At which pressure does the lattice parameter b of Sn2Se6C (C222) reach 12.823 Å, within 0.010 Å? Calculations with PET-OMAD-S in UPET answer this. The available settings are limited to 0, 1.5, 3, 4.5 and 6 GPa.

At 0 GPa, the first calculation gives 12.907 Å. So far the value is too high. It is known that pressure usually shortens the lattice parameters. This points to 3 GPa as the next setting. The result is 12.755 Å. The linear estimate from the last two runs is about 1.7 GPa. The next run uses the nearest available setting, 1.5 GPa, and gives 12.818 Å. This is within the tolerance. The search ends.